### Which of the crystals of space group P2_1 comes closest to the wanted minimum direct gap

The goal is a minimum direct gap of 2.63 eV, within 0.04 eV, among 11 crystals of space group P2_1. The candidates are calculated one by one with PBE in Quantum ESPRESSO. Earlier calculations already give the formation energy of each candidate, as listed in the table below.

| candidate | formation energy (eV/atom) |
|---|---|
| YAlInN3 | −0.917 |
| KBiP2Se6 | −0.410 |
| LuNbO4 | −3.121 |
| GeSnO4 | −1.451 |
| NbAlO4 | −2.701 |
| RbBiP2Se6 | −0.416 |
| Al2GaPN2 | −0.760 |
| CsBiP2Se6 | −0.428 |
| NaBiP2Se6 | −0.360 |
| ScNbO4 | −3.032 |
| Al2GaSbN2 | −0.455 |

Since earlier results for crystals of space group P2_1 show that those with a higher formation energy mostly have a smaller minimum direct gap, we let the formation energy guide which candidate comes next.

For KBiP2Se6, the first candidate, the calculation yields 1.90 eV.

Below target. The next choice is NbAlO4, with a lower formation energy of −2.701 eV/atom. Its result is 2.73 eV.

Because the result is too high, we choose YAlInN3 next, whose formation energy of −0.917 eV/atom is higher. Its value is 2.14 eV.

Below target. A candidate with a lower formation energy is taken: GeSnO4, formation energy = −1.451 eV/atom, giving 2.37 eV.

The search is closed without a match. In the course of four runs, the computed results and the search rule together indicated that the crystal we want should have a formation energy between −2.701 eV/atom and −1.451 eV/atom, yet none of the candidates still left to try has a formation energy in that span. The closest we came was with NbAlO4, at 2.73 eV.